We searched for the biaxial strain in the (001) plane at which V3WO8 (Cmmm) had a mean nearest-neighbour distance of 1.9034 Å, allowing a deviation of 0.0020 Å. All runs used PBEsol in VASP. We restricted ourselves to -2, -1, 0, +1 and +2 %, because no calculations could be carried out at any other setting.

As a starting point we chose 0 %. The result was 1.9244 Å.
At this point the value was too high. We knew that stretching a crystal usually moves its atoms apart, so we chose -2 % as the next setting, on the side that this pointed to. It gave 1.9043 Å.
That was close enough, and the search ended here.